Finding the pressure that gives Y2CdSe4 (spinel) a chosen density

This section searches for the pressure that gives Y2CdSe4 (spinel) a density of 5.363 g/cm³, within 0.008 g/cm³, using LDA in VASP. In this workflow the setting can take the values 0, 0.5, 1, 1.5 and 2 GPa and nothing in between.

A first run at 0 GPa yields 5.277 g/cm³. The next run uses 0.5 GPa. It was chosen because the value so far is too low and because pressure raises the density. The result is 5.318 g/cm³. A linear estimate based on the last two runs points to about 1.05 GPa. At 1 GPa, the closest setting available, we obtain 5.359 g/cm³. This meets the target within the tolerance, and the search is complete after three runs.